The question is which of 9 crystals that contain iodine has a band gap of 3.281 eV, within 0.100 eV. The band gap is calculated with BLYP+D3 in SIESTA 5.4.2, one candidate at a time.

For each candidate, the formation energy had already been calculated. These values are as follows.

```
candidate             formation energy (eV/atom)
Ca2I3Br (P3m1)                            −2.289
Cs2Au2I3Cl3 (Fmm2)                        −1.246
Cs3SnPb2I9 (P-3m1)                        −1.697
Rb2Au2I3Cl3 (Fmm2)                        −1.153
Sr2I3Br (P3m1)                            −2.382
Rb2Mg2I3Br3 (P-6m2)                       −2.014
CsRbMg2I3Br3 (P-6m2)                      −2.057
Cs3Sn2PbI9 (P-3m1)                        −1.671
K2Au2I3Cl3 (Fmm2)                         −1.060
```

The choice was guided by earlier results for crystals that contain iodine, in which a higher formation energy usually accompanied a smaller band gap.

A calculation for Cs3Sn2PbI9, the first candidate, yields 0.797 eV.

The value being too low, the search turns to Sr2I3Br, which has a lower formation energy (−2.382 eV/atom). Its calculated value is 4.029 eV.

Drawing a straight line through the last two points suggests a formation energy of roughly −2.217 eV/atom, and Ca2I3Br, at −2.289 eV/atom, is the closest candidate left. Its value is 3.681 eV.

From the last two results, a linear estimate points to a formation energy of about −2.182 eV/atom. Among the crystals not yet calculated, CsRbMg2I3Br3 lies nearest, at −2.057 eV/atom, and gives 3.322 eV.

This crystal is therefore the one that was sought, and the search ended there.